Using VASP with PBEsol, we look for the strain along [001] under uniaxial stress at which the maximum zone-centre phonon frequency without LO shift of Ca3TeC (Pm-3m) comes to 370.8 cm⁻¹, to within 3.0 cm⁻¹. Runs are possible only at -2.25, -1.5, -0.75 and 0 %.

First run: 0 %, giving 355.9 cm⁻¹.

Too low: that was the outcome of the first run, made at the end of the available range. With the search now confined to one side, -0.75 % is tried next and gives 369.0 cm⁻¹. The target of 370.8 cm⁻¹ is met within the tolerance, and the search is complete after two runs.